# A search of crystals of space group P6_3/mmc for a given shear modulus

Among 12 crystals of space group P6_3/mmc, one with a shear modulus of 25 GPa, within 5 GPa, is sought. Calculations use r2SCAN in the unnamed code, one candidate per run. Earlier calculations give the mean nearest-neighbour distance for each candidate:

```
candidate,mean nearest-neighbour distance (Å)
Ag,2.889
Si,2.353
Zr2HfC,2.543
AlCuO2,1.872
Sn,2.839
Sc2Ge,2.827
Al2GeC,2.242
Ti3SiC2,2.206
Zr2SnC,2.511
Nb3AlC2,2.306
Na2Se,2.945
Zr2AlC,2.486
```

Earlier results for crystals of space group P6_3/mmc show that those with a larger mean nearest-neighbour distance mostly have a lower shear modulus. This guides the choice of the next candidate. The first candidate is Zr2HfC, with a shear modulus of 80 GPa. The result is above target. Next is Na2Se, with a larger mean nearest-neighbour distance of 2.945 Å, giving 11 GPa. A straight-line estimate gives a mean nearest-neighbour distance of about 2.863 Å. Of the remaining candidates, Sn at 2.839 Å is nearest. Result: 25 GPa. With this result inside the tolerance, this crystal is the answer. The search ends.